### Tuning the density of Al2SbAs (R3m) by biaxial strain in the (10-10) plane

Using SevenNet with SevenNet-0, we searched for the biaxial strain in the (10-10) plane that brought the density of Al2SbAs (R3m) to 3.92 g/cm³, within a tolerance of 0.01 g/cm³. Only the settings 0, +0.8, +1.6 and +2.4 % were available for the calculations.

The first run, at +2.4 %, gave 3.81 g/cm³. It is known that stretching a crystal usually lowers its density. As the current value was too low, +1.6 % was tried next and yielded 3.85 g/cm³. A straight line through the last two runs reached the target at about +0.20 %. The nearest available setting, 0 %, gave 3.91 g/cm³. The target of 3.92 g/cm³ was thus met within the tolerance, and no further runs were made.